The question was which of 10 crystals of space group C2/m has an effective hole mass of 0.703 mₑ, within 0.030 mₑ. The effective hole mass had to be calculated with r2SCAN in VASP for one candidate at a time. The structures were not relaxed in these calculations but had been relaxed with r2SCAN+D3(BJ) before.

From earlier calculations, the band gap of every candidate is already known. The values are as follows.

| candidate | band gap (eV) |
|---|---|
| ZrHf2Se2S4 | 1.069 |
| ZrMo2O8 | 3.322 |
| WMoTeSe3 | 0.827 |
| HfSn2S6 | 1.037 |
| Bi2Sb4Te3Se6 | 0.595 |
| InSe | 1.368 |
| TiSn2S6 | 0.614 |
| ZrHf4Se10 | 0.770 |
| AsPTe3 | 0.344 |
| GaSe | 1.065 |

Among crystals of space group C2/m, a larger band gap has mostly gone together with a larger effective hole mass in earlier results, and this guided the search.

I began with HfSn2S6, whose effective hole mass came out as 0.755 mₑ. Since this exceeds the target, I turned to a crystal with a smaller band gap, namely WMoTeSe3 (0.827 eV), and obtained 1.088 mₑ. This went against the rule of thumb: with WMoTeSe3, the value moved further from the target. Evidently the band gap is not the only factor, and I continued. As the value was too high, I moved to AsPTe3, whose band gap of 0.344 eV is smaller. It gave 0.131 mₑ. On a straight line through the two latest results, the target corresponds to a band gap of about 0.633 eV. Among the remaining crystals, TiSn2S6 is closest at 0.614 eV. It gave 0.680 mₑ. The search can stop here, as this crystal matches the target value, 0.703 mₑ.